# Tuning the transverse speed of sound of V3Ni (Pm-3n) by varying the share of V replaced by Nb

Here it is shown how the share of V replaced by Nb can be found at which the transverse speed of sound of V3Ni (Pm-3n) equals 3.79 km/s to within 0.03 km/s. Each run is a calculation with PBEsol in the unnamed plane-wave code. The choice of settings is limited, since a run can be set up only at 0, 16.7, 66.7, 83.3 and 100 %.

At 83.3 %, the first run gives 3.15 km/s. So far the value is too low. One run is not enough to show which way to go, so the calculation is repeated at 66.7 %, giving 3.21 km/s. The direction of the last step was correct, but a larger change is needed. The calculation is therefore repeated at 0 %, and 3.80 km/s is found. The required accuracy has been reached, and the search is finished with three runs. By interpolation between the runs, a value of exactly 3.79 km/s is expected at about 1.1 %.